We sought to identify which of 10 crystals that contain arsenic has a minimum direct gap of 2.121 eV, to within 0.070 eV, by calculating the minimum direct gap of one candidate at a time with PBE in VASP. The candidates and their known mean atomic masses are listed in the table below.

```json
[
  {"candidate": "Cs3As", "structure": "Fm-3m", "mean atomic mass (u)": 118.4},
  {"candidate": "LiCdAsO4", "structure": "I-4", "mean atomic mass (u)": 36.9},
  {"candidate": "Ga3AsP2", "structure": "Imm2", "mean atomic mass (u)": 57.7},
  {"candidate": "Al5Sb3As2", "structure": "I-4m2", "mean atomic mass (u)": 65.0},
  {"candidate": "MgSnAs2", "structure": "I-42d", "mean atomic mass (u)": 73.2},
  {"candidate": "Al3In2As3P2", "structure": "R3m", "mean atomic mass (u)": 59.7},
  {"candidate": "SiSbAsO7", "structure": "P6_3", "mean atomic mass (u)": 33.7},
  {"candidate": "Y2Si3As4O3", "structure": "P-42_1m", "mean atomic mass (u)": 50.8},
  {"candidate": "Mg2SiSnAs4", "structure": "C2", "mean atomic mass (u)": 61.9},
  {"candidate": "In4AsP3", "structure": "P-43m", "mean atomic mass (u)": 78.4}
]
```

In previous work on crystals that contain arsenic, crystals with a higher mean atomic mass were found for the most part to have a smaller minimum direct gap. This observation informed the order in which candidates were examined.

The initial candidate was Mg2SiSnAs4, whose minimum direct gap came out at 0.829 eV. With the result below the target, the search moved to SiSbAsO7, whose mean atomic mass is lower at 33.7 u, and obtained 2.106 eV. As the value lies within the tolerance, this is the crystal sought, found after two runs.